Screening crystals that contain tin for a given band gap

The aim is to find, among 11 crystals that contain tin, one with a band gap of 0.604 eV, within 0.100 eV. Candidates are calculated one after the other with r2SCAN in VASP.

The following table gives the mean atomic mass of each candidate, known before the search.

| candidate | mean atomic mass (u) |
|---|---|
| KLiSnN2 (P-4m2) | 38.6 |
| CsSnF3 (R3c) | 61.7 |
| Zr5SiSn3 (P6_3/mcm) | 93.4 |
| SiGeSnTe6 (Cc) | 109.4 |
| PtSn (CsCl type) | 156.9 |
| Si2SnCO8 (Imm2) | 26.2 |
| SnPb2SeS2 (Imm2) | 112.7 |
| HfGeSn2P4 (Cm) | 76.6 |
| Ge2SnO6 (C222) | 40.0 |
| CoRu2Sn (Heusler) | 94.9 |
| Sr4Al3InSn4 (P3m1) | 85.1 |

For crystals that contain tin, earlier results link a higher mean atomic mass to a smaller band gap in most cases. Candidates are chosen with this in mind.

1. The first candidate is Sr4Al3InSn4. Its band gap comes out as 0.000 eV.
2. This is too low, so the next candidate has a lower mean atomic mass: HfGeSn2P4, with 76.6 u. It gives 0.650 eV.

This crystal is the one sought, and the search stops after two runs.